This entry tracks the search for the biaxial strain in the (001) plane that brings the band gap of SnO2 (rutile) to 0.83 eV, within 0.02 eV, using PBE+D3(BJ) calculations in GPAW. The available runs cover -1, 0, +1 and +2 %, and nothing in between or beyond.

At 0 %, the first result is 0.94 eV.

That is too high, and one run doesn't show which way to go, so a second run follows at +2 %. It gives 0.78 eV.

Drawing a straight line through the last two results puts the target near +1.4 %. The nearest setting we can use is +1 %, with a result of 0.86 eV.

Neither +1 % nor +2 % gives a result within the tolerance, although the target of 0.83 eV lies between them and no setting sits in between. The best available is +1 %, which gives 0.86 eV. Drawing a straight line between the two results, the target would be reached at roughly +1.4 %.